The aim here is to find the thickness of a film with (001) faces for which BeO (P4_2/mnm) has an ionisation energy of 8.20 eV, to within 0.02 eV. Calculations were carried out with VASP 6.6.1 at the HSEsol level. All calculations used structures that had been relaxed beforehand with PBEsol. Runs are available at 4, 6.7, 9.4 and 12.1 Å and at no other settings.

At 4 Å, the calculated value is 7.97 eV. Since the first run was made at an extreme setting and the value obtained was too low, the remaining settings all lie on one side. Of these, 9.4 Å is the next, and it gives 8.27 eV. As the target falls between the results for 4 Å and 9.4 Å, the next run was placed at 6.7 Å. The value obtained is 8.20 eV. As this falls within the tolerance, the search stops, having taken three runs in total.